Here the aim is to adjust the share of Os replaced by Fe until the onset of strong absorption of In3Os (P4_2/mnm) comes within 0.02 eV of 0.86 eV. Each run is a calculation with PBEsol in GPAW 26.7.0. In the present case, a calculation can be run at 0, 25, 50 and 100 % only.

The first run, at 50 %, gives 0.72 eV.

The value is below the target, but one run alone does not show which way to move. A second run at 25 % yields 0.85 eV.

This is within the tolerance of the target, so the search ends here after two runs.